### Which biaxial strain in the (001) plane brings CsO2 (I4/mmm) to the set density

Target: a density of 4.391 g/cm³ for CsO2 (I4/mmm), within 0.010 g/cm³, to be reached by adjusting the biaxial strain in the (001) plane. Runs use PBEsol in VASP 6.6.1. The settings open to us are limited to -3.6, -2.4, -1.2 and 0 %.

The first run, at 0 %, gives 4.102 g/cm³. Current result too low, and stretching a crystal usually lowers its density, so the search moves to -2.4 %. Result: 4.288 g/cm³.

A straight line through the last two runs reaches the target at about -3.7 %. The nearest available setting is -3.6 %, which gives 4.384 g/cm³. The search ends with this run, as the result lies within the tolerance.